The question for this entry: at which pressure does the mean nearest-neighbour distance of AlInO3 (R3c) reach 1.910 Å, within 0.002 Å? We answer it with PBE calculations in VASP 6.6.1. The setup allows runs at 0, 5, 10 and 15 GPa and at nothing in between.

The first run, at 0 GPa, gives 1.951 Å. Our last value was too high, and since pressure usually brings the atoms closer together, we know where to look next. The run at 10 GPa gives 1.922 Å. Drawing a straight line through the last two points puts the target near 14.1 GPa. So we go to 15 GPa, which gives 1.909 Å. This is close enough to the target of 1.910 Å, and the search stops after three runs.